At which strain along [11-20] under uniaxial stress does the transverse strain of Te (P3_221) reach -0.50 %, within 0.05 %? We answer this with WC calculations in SIESTA 5.4.2. No setting other than -1.6, -0.8, +0.8 and +1.6 % can be sampled.

We start at -1.6 % and obtain 0.48 %. The value obtained so far is too high. It is known that a crystal that is stretched in one direction usually shrinks across it, so the search moves to -0.8 % and obtains 0.24 %. From a straight line through the last two runs, the target lies near +1.67 %. Running at the nearest setting, +1.6 %, yields -0.48 %. The result is close enough to the target of -0.50 %, so no further runs are needed.

All runs described above are listed below in the order performed.

```
strain (%),transverse strain (%)
-1.6,0.48
-0.8,0.24
1.6,-0.48
```